The task: find, among 12 crystals that contain carbon, a crystal whose density is 4.60 g/cm³, within 0.20 g/cm³. Each candidate gets its own PET-OMat-S calculation in UPET.

We already know the mean atomic mass of every candidate, as the table shows.

\begin{tabular}{lr}
\hline
candidate & mean atomic mass (u) \\
\hline
TaNb3C4 (C2/m) & 63.5 \\
TiTaC2 (R-3m) & 63.2 \\
TaSiC (P3\_212) & 73.7 \\
HfSiC2 (P3m1) & 57.6 \\
Li2CN2 (I4/mmm) & 10.8 \\
MgTl2C2 (P-3m1) & 91.4 \\
GaSiCN (P3m1) & 31.0 \\
Hf2Ti4C5 (R-3m) & 55.3 \\
HfNbCN (I4\_1md) & 74.4 \\
CrMoTe2C2 (P2/m) & 71.2 \\
ZrNbC (P2/m) & 65.4 \\
Hf2TaC3 (Immm) & 95.7 \\
\hline
\end{tabular}

For crystals that contain carbon, earlier results link a higher mean atomic mass to a higher density in most cases. We let this steer the search.

First we calculate TaNb3C4, which gives a density of 9.26 g/cm³. We need a lower value, so we choose GaSiCN, with a lower mean atomic mass of 31.0 u. Its result is 4.67 g/cm³. This is the crystal we are looking for, so the search stops here.